**Pressure and the lattice parameter c of Cs2Pb2I3Br3 (Pmmm)**

At which pressure does the lattice parameter c of Cs2Pb2I3Br3 (Pmmm) reach 12.19 Å, within 0.02 Å? PBEsol calculations in the unnamed code are used to find out. Runs are available only at 0, 0.5, 1 and 2 GPa.

The first run, at 0 GPa, gives 12.57 Å. The result so far is too high. Since pressure usually shortens the lattice parameters, the next run uses 1 GPa, which gives 12.36 Å. The last two results, joined by a straight line, point to about 1.81 GPa. We run the nearest available setting, 2 GPa, and obtain 12.20 Å. The value falls inside the tolerance, and the search ends here.